I sought the pressure at which the band gap of CaAg2S2 (P-3m1) reaches 1.66 eV within 0.02 eV, using HSE03 calculations in VASP 6.6.1. Before these calculations, I had relaxed all structures with HSE06. Calculations can be carried out only at the following settings: 0, 5, 10 and 20 GPa.

I began at 5 GPa and obtained 1.77 eV. The result is too high, but one point cannot show the direction of change, so I added a run at 20 GPa. This gave 1.99 eV. A linear estimate from the last two runs places the target near -2.5 GPa. I therefore ran at 0 GPa, the closest setting available, and obtained 1.65 eV. The result agrees with the target within the tolerance, and the search was complete after three runs.